Calculations at the PBEsol level in GPAW are used here to find, one by one, which of 11 crystals of space group I-4 has a maximum zone-centre phonon frequency without LO shift of 429.42 cm⁻¹, within 20.00 cm⁻¹. Below, each candidate is listed with its known mean atomic mass.

| candidate | mean atomic mass (u) |
|---|---|
| AlPO4 | 20.3 |
| HfSnTe4 | 134.6 |
| CdCuAgSiSe4 | 78.5 |
| LiZnPSe4 | 59.9 |
| CaAl2Se4 | 58.6 |
| MgZn4S5 | 44.6 |
| BeCdSi2As4 | 59.7 |
| Mg2SiSnN4 | 31.4 |
| MgHgSn2As4 | 95.3 |
| InCuSn2P4 | 67.5 |
| ZnIn2S4 | 60.5 |

Guiding the choice is a rule from earlier results for crystals of space group I-4: as mean atomic mass rises, maximum zone-centre phonon frequency without LO shift mostly falls.

Starting with BeCdSi2As4, the calculation gives 480.93 cm⁻¹. Since the result is too high, InCuSn2P4 is chosen next for its higher mean atomic mass of 67.5 u, and it gives 345.66 cm⁻¹. From the last two results, a straight line points to a mean atomic mass of about 62.7 u. Closest to that is ZnIn2S4, with 60.5 u, which gives 327.56 cm⁻¹. That is further from the target than before, so the mean atomic mass of ZnIn2S4 did not predict it well. The search continues. Since the result is too low, LiZnPSe4 is chosen next for its lower mean atomic mass of 59.9 u, and it gives 428.30 cm⁻¹. Here the result is within the tolerance around the target 429.42 cm⁻¹, so this is the crystal sought.